Target: a uniaxial stress of -2.327 GPa for Al4BiSbP2 (Pmm2), within 0.200 GPa, set by strain along [010] under uniaxial stress. Runs use PBE+D3(BJ) in SIESTA 5.4.2. The accessible settings are limited to -2.4, -1.2, +1.2 and +2.4 %.

A first run at +1.2 % yields 1.116 GPa.

So far the value is too high, and more stretching needs more tensile stress. This points to -2.4 %, which gives -2.423 GPa.

The result is within the tolerance, so the search stops here, after two runs.

Between the runs, interpolation gives -2.327 GPa at about -2.30 %.